**Finding the right biaxial strain in the (0001) plane for a chosen density in LuFeNiO4 (R3m)**

We look for the biaxial strain in the (0001) plane that gives LuFeNiO4 (R3m) a density of 7.33 g/cm³, within 0.01 g/cm³. Each run is a PBE calculation in VASP. Runs were possible at a fixed set of settings only. These were -3, -2, -1 and 0 %.

At 0 %, the calculation gives 7.10 g/cm³. The search tries -1 % next and gets 7.17 g/cm³. The reason for this choice is simple. The value was too low, and stretching a crystal usually lowers its density.

Draw a straight line through the last two points. It reaches the target near -3.3 %. At -3 %, the nearest option, the result is 7.33 g/cm³. This is close enough to the target of 7.33 g/cm³. The search stops after three runs.